We looked for the strain along [010] under uniaxial stress that brings the uniaxial stress of SnSeS (C2/m) to −1.025 GPa (tolerance 0.100 GPa), calculating with PBE+D3(BJ) in CP2K. We can carry out calculations at -1, -0.5, +0.5 and +1 %, and at no other settings.

At −0.5 % the result is −0.496 GPa.

Because more stretching needs more tensile stress, a result that is too high calls for a move towards −1 %. That run gives −1.012 GPa.

That meets the tolerance, and the search finishes after two runs.